I want the thickness of a film with (001) faces that brings the mean nearest-neighbour distance of Li2TiF6 (P4_2/mnm) to 1.881 Å, within 0.001 Å, and I find it through r2SCAN calculations in the unnamed code. Calculations can be run at 4.5, 9.1, 13.6 and 18.1 Å, but not at values in between or beyond these.

The run at 18.1 Å comes first and gives 1.891 Å. Because the first run, at the end of the range, gave a value that was too high, I could only move in one direction. I chose 9.1 Å and obtained 1.880 Å. The search is complete after two runs, as the result falls within the tolerance.